At what biaxial strain in the (110) plane does the density of NiSi2 (fluorite) reach 4.845 g/cm³, to within 0.006 g/cm³? We answer this with calculations using HSE06 in the unnamed code. We are restricted to the settings 0, +0.75, +1.5 and +2.25 %, and no other runs can be performed.

Starting at 0 %, we find 4.886 g/cm³.

So far the value is too high. Since stretching a crystal usually lowers its density, the next setting should lie on the side that corrects this, and we therefore try +0.75 %, which gives 4.847 g/cm³.

The result lies within the tolerance, and the search for 4.845 g/cm³ is complete after two runs.